To find the biaxial strain in the (001) plane at which Ge2SnPb (Pmn2_1) attains a density of 6.615 g/cm³, within 0.010 g/cm³, we performed a series of PBEsol calculations with Quantum ESPRESSO. Since runs are possible only at -3, -2, -1 and 0 %, the answer is restricted to these values.

Starting at 0 %, we obtain 6.488 g/cm³. It is known that stretching a crystal usually lowers its density. As the current result was too low, this pointed to -1 % as the next setting, and the run there gave 6.551 g/cm³. A straight line through the last two results reaches the target at about -2.0 %. The nearest available setting is -2 %, which gives 6.617 g/cm³. The result is thus within the tolerance, and the search concluded after three runs in total.